Our goal here is a uniaxial stress of 0.87 GPa for GaPd5As (P4/mmm), within 0.20 GPa. We vary the strain along [110] under uniaxial stress and calculate each setting with PBEsol in VASP 6.6.1. We can only run calculations at -1, -0.5, +0.5 and +1 %, so those are the settings we have to work with.

The first run, at −1 %, gives −2.20 GPa. Right now we are too low. Here the physics helps: more stretching needs more tensile stress. That points us to −0.5 %, which gives −1.08 GPa. If we draw a straight line through the last two points, it reaches the target near +0.37 %. We run the closest available setting, +0.5 %, and get 1.01 GPa. That is within the tolerance, so we stop here after three runs.